## Minimum direct gap of GeSnSe2 (single layer) as a function of biaxial strain in its plane

The biaxial strain in its plane is sought at which GeSnSe2 (single layer) has a minimum direct gap of 1.23 eV, with a tolerance of 0.01 eV. Calculations with rev-vdW-DF2 in VASP decide the question. Runs can be performed at 0, +1.5, +3 and +4.5 %, and at no other setting.

The first run, at +4.5 %, gives 1.30 eV. An extreme setting was used first and gave a value above the target. The search is thus confined to the settings on the opposite side, of which +1.5 % is taken next. It yields 1.23 eV. With this result the target of 1.23 eV is reached within the tolerance, and the search stops.